# Searching crystals that contain arsenic for a given band gap

Among 11 crystals that contain arsenic, we look for one with a band gap of 0.511 eV, within 0.060 eV, calculating each candidate separately with MS2 in VASP. These calculations start from structures that had already been relaxed with PBE. For every candidate, the mean atomic mass is known in advance and given below.

\begin{tabular}{lr}
\hline
candidate & mean atomic mass (u) \\
\hline
MnAs2O6 (P-31m) & 33 \\
CsNaGeAs2 (Ima2) & 76 \\
LiAsO2 (R-3m) & 28 \\
Al5As4P (R3m) & 47 \\
BaPd2As2 (C2/m) & 100 \\
BaPd2AsP (P4mm) & 91 \\
ZnSnAs2 (P3m1) & 83 \\
Ga7AsP6 (R3m) & 53 \\
TaNbSbAs (Imm2) & 118 \\
In3AsP2 (C222\_1) & 80 \\
FeAs2 (Pnnm) & 69 \\
\hline
\end{tabular}

For crystals that contain arsenic, earlier results suggest that the mean atomic mass and the band gap tend to move in opposite directions. Candidates with a higher mean atomic mass are therefore expected to have a smaller band gap. First in line is BaPd2AsP, with a calculated value of 0.000 eV. This is too low, so a crystal with a lower mean atomic mass is tried next: FeAs2, whose mean atomic mass is 69 u. It gives 0.657 eV. A linear estimate from the last two results places the target near a mean atomic mass of 74 u. The closest remaining candidate is CsNaGeAs2 (76 u), which yields 1.115 eV. The result for CsNaGeAs2 moved away from the target, against the rule of thumb, so the mean atomic mass does not account for everything. The search goes on. To bring the value down, the search moves to a higher mean atomic mass. With 83 u, ZnSnAs2 is chosen, and it gives 0.000 eV. A linear estimate based on the last two results points to a mean atomic mass of about 80 u, and In3AsP2, the nearest remaining candidate at 80 u, yields 0.509 eV. With this result, the search has found its crystal after five runs.